**NbN (WC type): setting the lattice parameter a by pressure**

At what pressure does the lattice parameter a of NbN (WC type) reach 2.9465 Å, within 0.0020 Å? Calculations with PBE in CP2K answer this. The choice of settings is fixed. Calculations can be done at 0, 3, 6, 9 and 12 GPa, and at no other values.

Run one is at 0 GPa. It yields 2.9609 Å. Here the result is too high. It is known that pressure usually shortens the lattice parameters. Following this, we try 6 GPa. It yields 2.9416 Å. Results at 0 GPa and 6 GPa bracket the target. We try 3 GPa, which lies between them, and get 2.9510 Å. So no available setting works. The neighbours 3 GPa and 6 GPa bracket 2.9465 Å, but both results fall outside the tolerance. 3 GPa is closest, with 2.9510 Å. A straight line through the two results meets the target at roughly 4.4 GPa.